Locating a crystal with a set band gap among crystals that contain gallium

Among 13 crystals that contain gallium, a band gap of 3.122 eV, within 0.100 eV, is sought. Each candidate is calculated in turn with LDA in SIESTA 5.4.2. Before these calculations, each structure was relaxed with PBE.

Each candidate is listed with its known mean atomic mass:

```
candidate            mean atomic mass (u)
Al2GaN3 (P3m1)                       27.6
Sc2Al2GaInN6 (Amm2)                  34.4
ScGa2BP4 (Pm)                        39.9
ScGa3O6 (P-3m1)                      35.0
Al3GaSb4 (P3m1)                      79.7
Sc3Ga2N5 (R-3m)                      34.4
ScAl2GaN4 (Pm)                       28.1
GaP (R-3m)                           50.3
Ga3InO6 (Pc)                         42.0
AlGa3O6 (R-3)                        33.2
Al2GaAs3 (Imm2)                      58.1
Al2Ga2Sb3As (Cm)                     79.2
GaInSbAs (R3m)                       95.3
```

For crystals that contain gallium, earlier results link a higher mean atomic mass to a smaller band gap in most cases. The choice follows this rule.

The search starts with ScGa2BP4, which gives 0.536 eV. The value lies below the target, so ScAl2GaN4 is chosen for its lower mean atomic mass, 28.1 u. It yields 3.148 eV. This meets the target within the tolerance, so the search ends here with this crystal.